Which biaxial strain in the (0001) plane gives Si3Ge2Sn2C3 (R3m) a density of 5.04 g/cm³, within 0.01 g/cm³? To find out, we ran PET-OMat-S calculations in UPET 0.3.1 at several settings. Only the settings -2, -1, 0, +1 and +2 % were available for the runs.

The initial setting is 0 %, and it gives 4.89 g/cm³. Because stretching a crystal usually lowers its density, a result that is too low tells us which side of the range to try next. We therefore choose -1 % and obtain 4.97 g/cm³. A straight line through the last two runs reaches the target at about -1.9 %. The nearest available setting is -2 %, which gives 5.04 g/cm³. The search is therefore complete after three runs.